**Finding the biaxial strain in the (0001) plane that gives Zr2CN (R-3m) a target Fermi velocity**

Which biaxial strain in the (0001) plane brings the Fermi velocity of Zr2CN (R-3m) to 8.007 ×10⁵ m/s, give or take 0.004 ×10⁵ m/s? The answer comes from RPBE calculations in SIESTA. No values are stored for settings other than -1, -0.5, 0, +0.5 and +1 %.

The search opens with a run at +1 %, which gives 7.876 ×10⁵ m/s. Starting from an end of the range produced a value that was too low, so all remaining candidates lie on one side. Next in line is +0.5 %, with a result of 7.932 ×10⁵ m/s. By a linear estimate from the last two runs, the target lies at about -0.17 %. Running at 0 %, the nearest available setting, gives 7.977 ×10⁵ m/s. Drawing a straight line through the last two results puts the target near -0.33 %. The closest setting on offer, -0.5 %, gives 7.998 ×10⁵ m/s. That step moved in the right direction without reaching the target. A run at -1 %, further on, gives 8.007 ×10⁵ m/s. With the target of 8.007 ×10⁵ m/s met within the tolerance, the search ends.

All runs from the description above are collected here in the order of execution.

```
strain (%),mean Fermi velocity (×10⁵ m/s)
1,7.876
0.5,7.932
0,7.977
-0.5,7.998
-1,8.007
```